The question here is which biaxial strain in the (0001) plane brings the mean nearest-neighbour distance of Zr3Hf2O10 (R-3m) to 2.169 Å, within 0.002 Å. I ran PBEsol in VASP to find it. The available runs cover 0, +1, +2 and +3 % and nothing in between.

I start at 0 % and get 2.178 Å.

My first run used a setting at one end of the available range, and the value came out too high. That left only the settings on one side. I ran +1 % next, and it gave 2.169 Å. This result meets the target within the tolerance, and two runs were enough.